# Worked example: a target minimum direct gap among crystals of space group P321

Exercise: which of 12 crystals of space group P321 has a minimum direct gap of 1.0 eV, within 0.2 eV? The minimum direct gap is calculated with PBEsol in VASP, one candidate at a time.

Below, formation energy for each candidate, taken from earlier calculations.

```
candidate       formation energy (eV/atom)
Li2SiF6                              -3.17
Rb3Sb2Cl9                            -1.43
CaCO3                                -2.35
Ba3TaGa3Si2O14                       -2.74
Cs3Sb2Cl9                            -1.48
SnCO4                                -0.81
Mg4Ta2O9                             -2.80
GeSnO4                               -1.48
Sr3TaIn3Si2O14                       -2.60
Ba3NbGa3Si2O14                       -2.72
Sr3TaGa3Si2O14                       -2.77
Cs3Bi2Cl9                            -1.53
```

Earlier results for crystals of space group P321 show formation energy and minimum direct gap mostly moving in opposite directions: a higher formation energy, a smaller minimum direct gap. The next candidate is chosen accordingly. Calculating CaCO3 first yields a minimum direct gap of 5.2 eV. Since the value is too high, SnCO4 follows, its formation energy being higher at -0.81 eV/atom. It yields 0.9 eV. The search ends here: this crystal is the one sought, after two runs.